Finding a crystal with the wanted minimum direct gap among crystals that contain zinc

The aim is to find, among 13 crystals that contain zinc, one whose minimum direct gap is 1.936 eV to within 0.050 eV. Each candidate is calculated in turn with PBEsol, using Quantum ESPRESSO. The geometries come from an earlier relaxation with PBE.

The table below lists the mean atomic mass of each candidate, which is already known.

```
candidate             mean atomic mass (u)
MgZnSe2 (P-4m2)                       61.9
ZnO (rock salt)                       40.7
Ca4ZnO5 (I4/mmm)                      30.6
Zn2BeHgS4 (P3m1)                      58.6
MgZnCdTe3 (P3m1)                      97.5
Zn3Pb3TeSe3S2 (P31m)                 103.9
ZnSn3Te3Se (R3m)                     110.4
Li2ZnCdP2 (R3m)                       42.3
MgZn2HgS4 (P3m1)                      60.5
ZnIn2O4 (spinel)                      51.3
Zn3Cd5SeS7 (R3m)                      66.3
ZnPdO2 (Pmna)                         50.9
ZnBe2Cd3Se5S (P3m1)                   70.6
```

Among crystals that contain zinc, a higher mean atomic mass has mostly gone with a smaller minimum direct gap in earlier results. We use that to guide the choice.

We start with ZnSn3Te3Se, which gives a minimum direct gap of 0.671 eV. Too low a value calls for a lower mean atomic mass. The candidate Zn2BeHgS4, with 58.6 u, is calculated next and gives 0.923 eV. Below the target. Ca4ZnO5 has a lower mean atomic mass, 30.6 u, and gives 2.584 eV. Being too high, this points towards a higher mean atomic mass. The candidate ZnIn2O4, with a mean atomic mass of 51.3 u, gives 1.085 eV. Drawing a straight line through the last two points, the target should sit at a mean atomic mass near 39.5 u. The closest remaining candidate is ZnO at 40.7 u, which gives 1.907 eV. This crystal meets the requirement, which finishes the search after five runs.